The target is a minimum direct gap of 1.0 eV, within 0.2 eV, among 12 crystals of space group I-4. Each candidate's minimum direct gap is calculated in turn with PBEsol in VASP.

Earlier calculations already give the formation energy of every candidate. They are listed below.

```
candidate	formation energy (eV/atom)
MgHg4S5	-0.42
Ti2SiGeO8	-2.63
Hf2SiGeO8	-3.00
GaInCu2S4	-0.56
LiLaMo2O8	-2.49
Zn2SiSnSb4	0.03
Ga2CdO4	-1.65
K2BaGeO4	-2.04
AlTlHgTe4	-0.21
TiZnCu2S4	-0.76
Zr2SiGeO8	-2.95
HfGe5N8	-0.34
```

Earlier results for crystals of space group I-4 point to a rule that holds for most of them: a higher formation energy goes with a smaller minimum direct gap. The candidates were picked on that basis. The first candidate is Zr2SiGeO8, with a minimum direct gap of 4.2 eV. Above the target. TiZnCu2S4 has a higher formation energy, −0.76 eV/atom, and gives 1.1 eV. That meets the target of 1.0 eV, and the search stops after two runs.